# Choice of the biaxial strain in the (100) plane for a wanted mean nearest-neighbour distance in MgZnCd2O4 (Pm)

The biaxial strain in the (100) plane is sought at which the mean nearest-neighbour distance of MgZnCd2O4 (Pm) reaches 2.023 Å, within 0.001 Å. This is answered by calculations with PBEsol in VASP 6.6.1. Only the settings -1.6, -0.8, 0, +0.8 and +1.6 % are available for runs.

A first run at −0.8 % gives 2.018 Å.

The present value is too low. The side to search is set by a known relation: stretching a crystal usually moves its atoms apart. Accordingly +0.8 % is used. It yields 2.027 Å.

The last two runs are joined by a straight line. It meets the target at about +0.09 %. At 0 %, the nearest setting, 2.023 Å is found.

With this, the tolerance is met after three runs. No further runs are made.